Search over pressure for NbAlO4 (P-4m2). Goal: mean nearest-neighbour distance 1.884 Å ± 0.001 Å. Each run uses PBEsol in GPAW. The available settings are limited to 0, 5, 10 and 20 GPa.

The first run, at 0 GPa, gives 1.898 Å.

The last result was too high. Given that pressure usually brings the atoms closer together, 10 GPa is chosen next. It yields 1.884 Å. The result lies within tolerance. Total: two runs.